Which of 12 crystals that contain molybdenum has a minimum direct gap of 1.520 eV, within 0.040 eV? The minimum direct gap is calculated with GLLB-SC in GPAW 26.7.0, one candidate at a time. The geometries were not optimised in these calculations but taken from an earlier relaxation with r2SCAN+D3(BJ). As a guide, the following table gives the mean atomic mass of each crystal, already known.

| candidate | structure | mean atomic mass (u) |
|---|---|---|
| WMo3Se6S2 | Cm | 84.14 |
| W3MoTeS7 | Cm | 83.29 |
| Mo2SeS3 | P2_1/m | 61.18 |
| Mo4Se7S | P3m1 | 80.72 |
| WMoSe4 | P-6m2 | 99.28 |
| WMoTe2Se2 | P-6m2 | 115.49 |
| W2MoSe2S4 | Cm | 83.31 |
| MoTeSe | P6_3mc | 100.84 |
| CdMoTeO6 | P-42_1m | 47.99 |
| MoS2 | R3m | 53.36 |
| Mo2TeS3 | P3m1 | 69.28 |
| WMoSe4 | Cm | 99.28 |

Earlier results for crystals that contain molybdenum show that those with a higher mean atomic mass mostly have a smaller minimum direct gap, and this guides the choice among the candidates.

The first candidate is W2MoSe2S4, whose minimum direct gap comes out as 1.919 eV. The last result lies above the target, which points to a crystal with a higher mean atomic mass. WMo3Se6S2, at 84.14 u, produces 1.683 eV. Too high, then. Moving to a higher mean atomic mass leads to WMoSe4 (P-6m2) (99.28 u), for which the calculation returns 1.621 eV. The result exceeds the target, and the search turns to a higher mean atomic mass. The choice is MoTeSe, at 100.84 u, which yields 1.533 eV. This is the crystal the search was meant to find, and it took four runs to reach it.